Here the goal is an electron affinity of 5.7 eV, to within 0.1 eV, and the candidates are 11 sheets that contain selenium. Using rev-vdW-DF2 in VASP, we calculate them one at a time.

Earlier calculations already give the band gap of each candidate, as listed below.

| candidate | form | band gap (eV) |
|---|---|---|
| PdSeO3 | single layer | 1.052 |
| MgIn2Se4 | 2 layers | 0.457 |
| Hf4Se3S5 | single layer | 0.790 |
| Ga3In3Se4S2 | single layer | 1.548 |
| Mg2Al2Se5 | single layer | 1.319 |
| ZrSe2 | 2 layers | 0.328 |
| Hf2Se3S | 2 layers | 0.476 |
| GeSn2Se6 | single layer | 0.317 |
| WMoSe4 | single layer | 1.507 |
| In2SeS | single layer | 1.621 |
| W2Se3S | single layer | 1.633 |

For sheets that contain selenium, earlier results show that band gap and electron affinity tend to move in opposite directions: a larger band gap mostly means a smaller electron affinity. We use this to pick the next candidate.

PdSeO3 goes first, and its electron affinity comes out at 4.3 eV. The result is below the target, so we turn to a crystal with a smaller band gap, namely ZrSe2 (0.328 eV), which gives 5.4 eV. That is too low, so the next pick has a smaller band gap: GeSn2Se6, at 0.317 eV. It gives 5.7 eV. That matches the target of 5.7 eV, so this crystal is the one the search was after.